Search for a target ionisation energy among films that contain nitrogen

The question considered is which of 10 films that contain nitrogen reaches an ionisation energy of 5.5 eV, with a tolerance of 0.1 eV. The ionisation energy is computed candidate by candidate, with PBE in VASP 6.6.1. The crystal structures were relaxed beforehand with PBEsol. Values of band gap from earlier calculations are available for all candidates and are shown here.

| candidate | crystal structure | film | band gap (eV) |
|---|---|---|---|
| In2SbN(11-20) | R3m | 3.9 Å | 0.970 |
| AlGaB2N4(11-20) | P3m1 | 7.2 Å | 2.173 |
| Sc2Al5Ga3N10(11-20) | – | 8 Å, Sc at the surface | 2.279 |
| Si2CN4(010) | P2_1/m | 4.1 Å | 0.732 |
| Si3N4(0001) | P6_3/m | 5.8 Å | 2.320 |
| Al3InN4(11-20) | P3m1 | 8.0 Å | 1.418 |
| BaHfN2(11-20) | R3m | 7.3 Å | 0.549 |
| AlN(110) | zinc blende | 7.7 Å | 2.302 |
| CaScTlN2(11-20) | R3m | 3.4 Å | 0.951 |
| Y4InN5(010) | Immm | 9.7 Å | 0.805 |

For films that contain nitrogen, earlier results indicate that band gap and ionisation energy mostly rise together. Candidates with a larger band gap are therefore expected to have a higher ionisation energy.

The first calculation, for AlGaB2N4(11-20), yields 5.1 eV. Since the result is below target, Si3N4(0001) is chosen for its larger band gap of 2.320 eV. It gives 6.2 eV. The straight line through the two most recent results reaches the target at a band gap of about 2.226 eV. Sc2Al5Ga3N10(11-20), whose band gap of 2.279 eV is nearest, yields 4.3 eV. Too low, so the search moves to a larger band gap. AlN(110), with 2.302 eV, gives 5.5 eV. The search therefore ends with this crystal, having required four runs in total.